Among 8 films that contain gallium, we seek one whose ionisation energy is 5.620 eV, to within 0.060 eV. Each candidate is calculated in turn with optB88-vdW, using CP2K 2026.2. It should be mentioned that the crystal structures had been relaxed with PBE before these values were calculated. Earlier calculations provide the band gap for every candidate. These values are collected below.

| candidate | crystal structure | film | band gap (eV) |
|---|---|---|---|
| K3GaP2(110) | C2/c | 14.6 Å | 0.996 |
| VGaC2(10-10) | P6_3mc | 8.6 Å | 0.158 |
| AlGa4As5(11-20) | R3m | 8.1 Å | 1.127 |
| Ga2PN(11-20) | P3m1 | 3.6 Å | 2.261 |
| AlGaIn2N4(11-20) | P3m1 | 8.4 Å | 0.732 |
| GaAs(110) | zinc blende | 4.1 Å | 1.395 |
| Al4GaSbAs4(11-20) | R3m | 8.3 Å | 1.096 |
| Al3Ga2SbAs4(11-20) | R3m | 4.1 Å | 1.688 |

Earlier results for films that contain gallium show that those with a larger band gap mostly have a higher ionisation energy as well. This guides the choice of the next candidate.

For AlGa4As5(11-20), the first candidate, the ionisation energy is found to be 5.051 eV.

Since the value is too low, the next candidate should have a larger band gap. We choose GaAs(110) (1.395 eV), which gives 5.341 eV.

Joining the last two results by a straight line, we expect the target at a band gap of roughly 1.653 eV. Among the candidates left, Al3Ga2SbAs4(11-20) (1.688 eV) is nearest, and its result is 5.517 eV.

Too low a value calls for a larger band gap. The next candidate is Ga2PN(11-20), at 2.261 eV, and it yields 5.657 eV.

This meets the requirement, and the search is complete after four runs.